A minimum direct gap of 1.2 eV, to within 0.1 eV, is wanted from among 14 films with (010) faces that contain selenium. The minimum direct gap is worked out in VASP with PBEsol, one crystal at a time. Earlier calculations give the mean nearest-neighbour distance of each candidate, as listed below.

| candidate | crystal structure | film | mean nearest-neighbour distance (Å) |
|---|---|---|---|
| BiSbTe2Se(010) | Cm | 8.5 Å | 2.7723 |
| MgCd2HgSe4(010) | Cm | 10.7 Å | 2.5782 |
| BaAg2SnSe4(010) | I222 | 3.7 Å | 2.5817 |
| Mg3Se2S(010) | Cmc2_1 | 10.8 Å | 2.4485 |
| Zn4SeS3(010) | Cm | 3.8 Å | 2.2551 |
| Bi2Sb2Te3Se3(010) | C2/m | 8.4 Å | 2.7224 |
| ZnCdSe2(010) | Cm | 4.1 Å | 2.4216 |
| BeCd4Te3Se2(010) | Cm | 4.3 Å | 2.4872 |
| Pb5Te3Se2(010) | C2/m | 6.3 Å | 2.8973 |
| BiSb3Te4Se2(010) | Cm | 8.4 Å | 2.7377 |
| HgPb3Te3Se(010) | Amm2 | 18.2 Å | 2.8671 |
| Sc2GeTe3Se(010) | Imm2 | 8.7 Å | 2.6945 |
| Cd3Se2S(010) | Cmc2_1 | 7.4 Å | 2.5167 |
| Pb4Te2SeS(010) | C2/m | 11.0 Å | 2.9390 |

Earlier results suggest a rule for films with (010) faces that contain selenium. Those with a larger mean nearest-neighbour distance mostly show a smaller minimum direct gap, and the next candidate is picked accordingly.

First candidate: BiSbTe2Se(010). It gives 0.5 eV. That is too low, so next comes a crystal with a smaller mean nearest-neighbour distance: MgCd2HgSe4(010), at 2.5782 Å. It gives 1.3 eV. This crystal is the one sought. The search is complete after two runs.